The goal is a mean nearest-neighbour distance of 2.6691 Å for BaZrS3 (Pnma), within 0.0020 Å. We vary the biaxial strain in the (010) plane and calculate each setting with CHGNet 0.3.0+D3(BJ) in the chgnet package. We pick the answer from -3, -1.5, 0, +1.5 and +3 %, because those are the only settings we can run.

At 0 %, the first calculation yields 2.6598 Å. With the value too low, we turn to +3 %, because stretching a crystal usually moves its atoms apart. This run gives 2.6778 Å. A straight line through the last two points meets the target at roughly +1.5 %. At +1.5 %, the nearest setting, we get 2.6699 Å. This meets the target of 2.6691 Å within the tolerance, which ends the search after three runs.

The table below lists every run described above, in the order we made them.

```json
[
  {"strain (%)": 0, "mean nearest-neighbour distance (Å)": 2.6598},
  {"strain (%)": 3, "mean nearest-neighbour distance (Å)": 2.6778},
  {"strain (%)": 1.5, "mean nearest-neighbour distance (Å)": 2.6699}
]
```